At which strain along [0001] under uniaxial stress does the volume per atom of Li2Zn2AlSb (R3m) come to 17.67 Å³, within 0.01 Å³? This is determined here by calculations with LDA, carried out in VASP 6.6.1. Only the settings -1, 0, +1 and +2 % were available for the runs.

A first calculation at +2 % returns 17.78 Å³.

At this point the result is too high. It is known that stretching a crystal usually gives it more volume. This points the search toward +1 %, where the value is 17.68 Å³.

Since this falls within the tolerance, the search is finished.